Matching a target band gap across crystals that contain zinc

The goal is a band gap of 0.445 eV, within 0.060 eV, among 13 crystals that contain zinc. We calculate candidates one by one with PBEsol in GPAW 26.7.0. A relaxation with PBE provides the crystal structures for these calculations.

Below, each candidate comes with its known mean atomic mass.

```
candidate      structure  mean atomic mass (u)
ZnCd2TeSeS          Pmm2                  88.1
ZnPbS2            P4/mmm                  84.2
ZnAl2FeNi2            Pm                  48.8
Zn6Be4Te6SeS3         Pm                  68.5
Zn4Si2GeSnN8          P1                  38.8
MgZnO2                Pm                  30.4
MgZn2Te3            P3m1                  89.6
Zn3Se2S             Imm2                  64.4
MgZnCd2Sn4O12         R3                  49.1
ZnPb2Se3          I4/mmm                 119.4
Zn5Sn                R32                  74.3
Zn4GaInO7       P6_3/mmc                  42.9
Zn2Cd4PdPt          Pmm2                 110.2
```

The choice of candidates follows earlier results for crystals that contain zinc, in which those with a higher mean atomic mass mostly show a smaller band gap.

We start with Zn3Se2S, which gives 1.231 eV. The result is too high. Next comes ZnCd2TeSeS, whose mean atomic mass is higher at 88.1 u, and it yields 0.368 eV. From the last two points, a straight line gave about 86.0 u for the mean atomic mass at the target. ZnPbS2, with 84.2 u, was nearest among those left and gave 0.000 eV. Contrary to the rule of thumb, the value for ZnPbS2 lies further off, so the mean atomic mass is not the whole story. Since the value is too low, we try Zn6Be4Te6SeS3, which has a lower mean atomic mass (68.5 u). It gives 0.452 eV. This crystal meets the target of 0.445 eV, so the search ends after four runs.